### Search over biaxial strain in its plane for a target mean nearest-neighbour distance of HfTiAs2Br2 (single layer)

At which biaxial strain in its plane does the mean nearest-neighbour distance of HfTiAs2Br2 (single layer) reach 2.6322 Å, within 0.0010 Å? PBE calculations in VASP 6.6.1 answer this. Calculations are available only at 0, +1, +2 and +4 %.

The search begins at 0 % with a result of 2.6080 Å.

The current result is too low, and stretching a crystal usually moves its atoms apart. The search therefore moves to +2 %. This gives 2.6204 Å.

A straight line through the last two runs reaches the target at about +3.9 %. The nearest available setting, +4 %, gives 2.6324 Å.

The result meets the target of 2.6322 Å within the tolerance. The search is complete.

Below is a list of all runs, in the order in which they were made.

| strain (%) | mean nearest-neighbour distance (Å) |
|---|---|
| 0 | 2.6080 |
| 2 | 2.6204 |
| 4 | 2.6324 |